The question is which biaxial strain in the (0001) plane brings the band gap of Al3B3SbP2N3 (P31m) to 0.56 eV, with a tolerance of 0.01 eV. It is answered with PBEsol calculations in GPAW. No runs can be made at settings other than -0.75, 0, +0.75 and +1.5 %.

Starting at 0 %, the result is 0.52 eV.

Since the result is too low and the direction of change is unknown from one point, a run at +0.75 % is added. It yields 0.49 eV.

The linear estimate from the last two runs is about -1.00 %. The closest setting that can be run is -0.75 %, and it gives 0.55 eV.

This meets the target within the tolerance. The search ends after three runs.